Calculations with PBEsol in VASP 6.6.1 are used to determine the pressure at which the density of Si (diamond) comes to 2.457 g/cm³, within a tolerance of 0.007 g/cm³. Runs can be made at 0, 1.5, 3, 4.5 and 6 GPa, but not at values in between or beyond these.

Starting at 4.5 GPa, we obtain 2.427 g/cm³. The result up to this point is too low. It is known that pressure raises the density, so the setting has to be shifted accordingly, and with 6 GPa the calculation gives 2.459 g/cm³.

The result is close enough to the target value of 2.457 g/cm³ to fall within the tolerance, and the search is complete after two runs. If we interpolate between the calculated points, the value of exactly 2.457 g/cm³ corresponds to roughly 5.91 GPa.